## Target volume per atom of LaCeRu4 (F-43m): determination of the required pressure

At which pressure does the volume per atom of LaCeRu4 (F-43m) come to 16.8 Å³, within 0.1 Å³? This is answered by PBEsol calculations carried out in GPAW 26.7.0. Runs are restricted to 0, 4, 8, 12 and 16 GPa, and no other settings can be used.

The first run, at 0 GPa, gives 17.8 Å³. It is known that pressure lowers the volume per atom. With the current value too high, 4 GPa was therefore chosen next, and 17.4 Å³ was obtained. Not far enough yet. The next run is made further on, at 12 GPa, and gives 16.7 Å³. This is within the tolerance, and the search ends.